Sought here is the pressure that gives W (bcc) a lattice parameter a of 3.1378 Å within 0.0010 Å. The values come from PBEsol in VASP. Runs are possible only at 0, 3, 6 and 9 GPa.

With 0 GPa as the starting point, the value is 3.1564 Å. It is known that pressure usually shortens the lattice parameters. With the current value too high, that points to 6 GPa, and the run there gives 3.1380 Å. The target of 3.1378 Å is met within the tolerance, and the search is complete after two runs.